The aim here is to find the biaxial strain in the (0001) plane at which Sc2AlInO6 (R3) has a mean nearest-neighbour distance of 1.990 Å, to within 0.001 Å, using PBEsol in SIESTA 5.4.2. Runs are only possible at the following settings: 0, +0.5, +1 and +1.5 %.

The search begins at +1.5 %, with a result of 1.995 Å.
It is well established that stretching a crystal usually moves its atoms apart. With the current value too high, the sensible next choice is +1 %, and it yields 1.990 Å.
The result falls within the tolerance, which completes the search in two runs.